# Identification of a crystal with a specified maximum zone-centre phonon frequency without LO shift among crystals that contain niobium

Which of 13 crystals that contain niobium has a maximum zone-centre phonon frequency without LO shift of 518.7 cm⁻¹, within 20.0 cm⁻¹? Candidates were calculated one at a time using SevenNet-l3i5 in SevenNet. For all candidates, the mean atomic mass was available beforehand, as listed below.

| candidate | structure | mean atomic mass (u) |
|---|---|---|
| Hf2TiNbO8 | P2/m | 52 |
| NbZn2 | cubic Laves | 75 |
| BaZrNbSnO6 | F-43m | 54 |
| NbGeC2 | P3m1 | 47 |
| NbRu3O8 | Cmmm | 44 |
| Ti2NbCN2 | I4mm | 38 |
| LaNbPb2O6 | P4/mmm | 74 |
| Ta2NbRu3 | P4/mmm | 126 |
| Hf7NbN8 | C2/m | 91 |
| KNb2BiO6 | I-42m | 53 |
| TiNbRu2 | P4/mmm | 86 |
| Nb6AsP5 | Imm2 | 66 |
| NbRhIr2 | P4/mmm | 145 |

The choice was guided by earlier results for crystals that contain niobium, among which a higher mean atomic mass mostly went with a lower maximum zone-centre phonon frequency without LO shift.

A first calculation for NbGeC2 returned 699.7 cm⁻¹.

Since the value exceeded the target, LaNbPb2O6 was chosen for its higher mean atomic mass of 74 u. The result was 712.2 cm⁻¹.

Against expectation from the mean atomic mass, the result for LaNbPb2O6 moved away from the target. The search was continued. To bring the value down, a higher mean atomic mass was needed. Hf7NbN8, at 91 u, was calculated and returned 517.4 cm⁻¹.

The requirement was met, and no further crystals were examined.